# Selecting one of the crystals with the zinc-blende structure by its minimum direct gap

Among 11 crystals with the zinc-blende structure, we look for one with a minimum direct gap of 6.45 eV ± 0.10 eV. Candidates are calculated one by one with PBE0@PBE in GPAW. Before these calculations, the structures were relaxed with r2SCAN. The mean atomic mass of each candidate is already known:

```
candidate  mean atomic mass (u)
SiC                        20.0
ZnTe                       96.5
SiGe                       50.4
GaN                        41.9
InP                        72.9
GaP                        50.3
AlAs                       51.0
ZnO                        40.7
AlN                        20.5
AlSb                       74.4
BN                         12.4
```

Earlier results for crystals with the zinc-blende structure show that those with a higher mean atomic mass mostly have a smaller minimum direct gap. This guides the choice.

The first calculation, for AlAs, gives a minimum direct gap of 3.46 eV. To raise the value, the next choice has a lower mean atomic mass: AlN, with 20.5 u, giving 6.22 eV. The last two results, joined by a straight line, point to a mean atomic mass of roughly 18.0 u. Among those left, SiC is closest at 20.0 u, and its result is 6.42 eV. That matches the target of 6.45 eV, and the search among the crystals stops here.